Searching crystals that contain sodium for a given volume per atom

Among 10 crystals that contain sodium, which one has a volume per atom of 28.095 Å³ to within 0.600 Å³? I find out by calculating candidates one by one with SevenNet-l3i5, in SevenNet 0.13.0.

The mean atomic mass of each candidate is already known and is listed below.

```
candidate           mean atomic mass (u)
NaO (Immm)                          19.5
RbNa3O12 (I-42m)                    21.7
NaTl (Fd-3m)                       113.7
NaAgO (P4/mmm)                      49.0
NaAgPdH4 (I-4m2)                    34.5
KNaTaNbO6 (Pmmm)                    43.2
NaMn2InSe4 (I-42m)                  70.4
Na2OsS4 (P-62m)                     52.1
NaS (CsCl type)                     27.5
Na5Br4Cl (I4/mmm)                   47.0
```

For crystals that contain sodium, earlier results show that a larger volume per atom mostly comes with a higher mean atomic mass. This guides my choice among the candidates. Beginning with Na2OsS4, I get 20.576 Å³. Since the result lies below the target, I choose a candidate with a higher mean atomic mass. It is NaMn2InSe4 (70.4 u), and the result is 28.563 Å³. With this result the crystal matches the target, and I stop.